# The pressure at which MgZnSe2 (P6_3mc) reaches a target density

At which pressure does the density of MgZnSe2 (P6_3mc) come to 4.467 g/cm³, within 0.030 g/cm³? We determine this with MACE-MPA-0+D3(BJ) in MACE 0.3.16. The available settings are 0, 2, 4 and 8 GPa, and no others.

We start at 0 GPa and obtain 4.196 g/cm³. So far the result is too low, and pressure raises the density. The search therefore continues with 2 GPa and obtains 4.337 g/cm³. Drawing a straight line through the last two results, we expect the target at about 3.8 GPa. The nearest setting, 4 GPa, yields 4.465 g/cm³. With this value inside the tolerance, no further run is needed.

The table below lists every run described above in the order in which it was made.

```
pressure (GPa)  density (g/cm³)
0                         4.196
2                         4.337
4                         4.465
```